Finding a crystal with the wanted band gap among crystals of space group Fm-3m

We search 9 crystals of space group Fm-3m for one with a band gap of 2.23 eV, within 0.08 eV, and calculate each candidate in turn with PBEsol in CP2K. All structures come from a prior relaxation with LDA.

Below, each candidate comes with its known mean atomic mass.

| candidate | mean atomic mass (u) |
|---|---|
| Ba2ZnMoO6 | 53.2 |
| BaSrTi2O6 | 41.7 |
| BaTi2PbO6 | 53.6 |
| Sr2ZnMoO6 | 43.3 |
| BaCaTi2O6 | 36.9 |
| Ba2SbAsS6 | 66.4 |
| Ba2ScSbS6 | 63.4 |
| Ba2BiSbS6 | 79.8 |
| Ba2GaSbS6 | 65.9 |

Earlier results for crystals of space group Fm-3m suggest a rule of thumb. If the mean atomic mass is higher, the band gap is mostly smaller, and this steers the search.

The first candidate is Ba2BiSbS6, and its band gap comes out as 0.00 eV.

Since the value is too low, we try Ba2ZnMoO6, which has a lower mean atomic mass (53.2 u). It gives 2.19 eV.

The search therefore ends with this crystal as the one we are looking for.